## Finding the biaxial strain in the (111) plane that gives HfPtSi (half-Heusler) the density we want

The question here is simple: which biaxial strain in the (111) plane gives HfPtSi (half-Heusler) a density of 11.905 g/cm³, to within 0.020 g/cm³? We answer it step by step with PBEsol calculations in VASP. Each calculation has to use one of the settings listed here: -1.5, -0.75, 0, +0.75 and +1.5 %.

Our first calculation is at 0 %. The result is 12.132 g/cm³.

With the value currently too high, we can use the fact that stretching a crystal usually lowers its density. This points us to +0.75 %, which gives 12.024 g/cm³.

Using a linear estimate based on the last two runs, the target should lie at about +1.58 %. We try +1.5 %, the nearest available setting, which gives 11.915 g/cm³.

This is near enough to 11.905 g/cm³, so we stop after three runs.